For Si7Ge (Pmm2), we look for the pressure that brings the volume per atom to 19.86 Å³, allowing a tolerance of 0.04 Å³. Each run is an rSCAN calculation in GPAW 26.7.0. Only the following settings can be computed: 0, 1, 2, 3 and 4 GPa.

A first run at 0 GPa gives a value of 20.44 Å³. The result is too high. Physics helps with the next choice here: pressure lowers the volume per atom. Following this, we move to 1 GPa, which gives 20.23 Å³. By a linear estimate through the last two runs, the target lies near 2.8 GPa. The run at 3 GPa, the nearest available setting, gives 19.84 Å³. With this, the target of 19.86 Å³ is met within the tolerance, and we stop.